Selection of a candidate from crystals of space group F-43m on the basis of band gap

We sought, among 9 crystals of space group F-43m, a crystal with a band gap of 5.01 eV, within 0.30 eV. The band gap was calculated for one candidate at a time with HSE06+D3(BJ) in the unnamed plane-wave code. The crystal structures had previously been relaxed with PBEsol. For all candidates, the mean atomic mass is available beforehand, as listed below.

```json
[
  {"candidate": "ZrSiO4", "mean atomic mass (u)": 30.55},
  {"candidate": "SnSiO4", "mean atomic mass (u)": 35.13},
  {"candidate": "HfSiO4", "mean atomic mass (u)": 45.10},
  {"candidate": "TaTeS", "mean atomic mass (u)": 113.54},
  {"candidate": "BaSrZrTiO6", "mean atomic mass (u)": 46.00},
  {"candidate": "NbTeS", "mean atomic mass (u)": 84.19},
  {"candidate": "TiSiO4", "mean atomic mass (u)": 23.32},
  {"candidate": "ReTeS", "mean atomic mass (u)": 115.29},
  {"candidate": "MoTeS", "mean atomic mass (u)": 85.20}
]
```

Previous results for crystals of space group F-43m show a general tendency for the band gap to be smaller when the mean atomic mass is higher, and candidates were chosen with this in mind. For TiSiO4, taken first, the result is 5.88 eV. Since the result is too high, a candidate with a higher mean atomic mass was selected, namely SnSiO4 (35.13 u), which gives 4.85 eV. This crystal meets the requirement, and no further candidates were examined.